Selecting among crystals that contain platinum by elastic constant C12

The goal is an elastic constant C12 of 81.03 GPa, within 5.00 GPa, and the candidates are 11 crystals that contain platinum. Calculations with AM05 in VASP are done for one candidate at a time.

The table below lists the mean nearest-neighbour distance of every candidate, taken from earlier calculations.

```
candidate,mean nearest-neighbour distance (Å)
Ni3Pt (Cu3Au type),2.541
ThPtSn (half-Heusler),2.915
ScPt3 (Cu3Au type),2.790
PtAs (NiAs type),2.609
PtSn2 (fluorite),2.791
In2Pt (antifluorite),2.758
NiPt3 (Cu3Au type),2.697
MnPt3 (Cu3Au type),2.732
CoPt3 (Cu3Au type),2.700
Co3Pt (Cu3Au type),2.544
NaPt2 (cubic Laves),2.794
```

For crystals that contain platinum, earlier results indicate that the elastic constant C12 is mostly lower where the mean nearest-neighbour distance is larger. The choice of candidates follows this trend.

1. First, ScPt3 is calculated, giving 173.50 GPa.
2. This is too high, so the next candidate has a larger mean nearest-neighbour distance: ThPtSn, whose mean nearest-neighbour distance is 2.915 Å. It gives 79.28 GPa.

This is the crystal the search was looking for.